## Finding the share of Ge replaced by Si that gives ZnGeP2 (P-4m2) a target lattice parameter c

The question here is at which share of Ge replaced by Si the lattice parameter c of ZnGeP2 (P-4m2) reaches 5.476 Å, within 0.002 Å, and we answer it with r2SCAN calculations in the unnamed code. Because runs can only be done at 0, 33.3, 66.7 and 100 %, the question has to be settled at one of these settings.

At 100 %, the first calculation yields 5.454 Å. Since the extreme setting we began with gave a value that was too low, the search could only proceed in one direction. Running 66.7 % next gave 5.465 Å. A straight line through the last two runs reaches the target at about 33 %. The nearest available setting is 33.3 %, and it gives 5.475 Å. With that, the result sits within the tolerance of the target, and the search closes after three runs.